**Solution: a crystal among crystals that contain nickel with a set mean nearest-neighbour distance**

Which of 8 crystals that contain nickel has a mean nearest-neighbour distance of 2.356 Å, within 0.020 Å? The mean nearest-neighbour distance is calculated with PBEsol in VASP, one candidate at a time.

Below, each candidate is listed with its mean atomic mass, which is known beforehand.

| candidate | mean atomic mass (u) |
|---|---|
| NiIr2Mo2Si4 (P3m1) | 83.04 |
| Ni3PdPt4Si8 (Pm) | 80.47 |
| Zr6Ga2Ni (P-62m) | 82.83 |
| Fe2Co5Ni3 (P3m1) | 58.24 |
| Ni4Mo (I4/m) | 66.14 |
| Zn3Ni4Si3 (Pm) | 51.52 |
| In8Ni2AgAu (P422) | 111.73 |
| NiPd2RuSi2 (P3m1) | 71.46 |

The choice is guided by earlier results for crystals that contain nickel, in which a higher mean atomic mass mostly comes with a larger mean nearest-neighbour distance. First, NiPd2RuSi2 is calculated. The result is 2.466 Å. The value exceeds the target, which points to a crystal with a lower mean atomic mass. Ni4Mo has 66.14 u, and its calculation gives 2.501 Å. Contrary to expectation, the result for Ni4Mo lies further from the target. The mean atomic mass is only a rough guide, and we continue. Since the value is too high, we choose Zn3Ni4Si3, whose mean atomic mass is lower, at 51.52 u. Its result is 2.342 Å. Its value matches the target of 2.356 Å within the tolerance, and the search stops after three runs.